The aim here is to find the biaxial strain in the (100) plane at which the density of NaTi2BiO6 (C2/m) comes to 4.493 g/cm³, within 0.010 g/cm³. Each step is an r2SCAN calculation run in VASP. Since calculations could be done at -2, -1, 0, +1 and +2 % only, the question must be answered among these values.

At +1 %, the starting point, the result is 4.551 g/cm³.

+2 % is the next choice: the value is too high, and stretching a crystal usually lowers its density. It yields 4.499 g/cm³.

The result is therefore acceptable and no further runs are needed.